Finding the pressure that gives BP (zinc blende) a wanted Debye temperature

For BP (zinc blende), the Debye temperature is to be brought to 1010.59 K, within 2.00 K, by choosing the pressure. Calculations with PET-OMAD-S in UPET 0.3.1 at different settings settle the question. Here the available settings are 0, 5, 10 and 20 GPa, and results exist for no others.

We begin at 0 GPa and obtain 966.95 K. We started at one end of the available settings, and the value there is too low. Only the settings on the opposite side can help, so the next run uses 5 GPa and yields 979.62 K.

Taking the last two runs as points on a straight line puts the target at roughly 17.2 GPa. Running at 20 GPa, as near to that as the settings allow, gives 1009.45 K. That is close enough to the target, and the search is complete after three runs.

The following table gathers the runs from the steps above, kept in the sequence in which they were made.

```
pressure (GPa)  elastic Debye temperature (K)
0                                      966.95
5                                      979.62
20                                    1009.45
```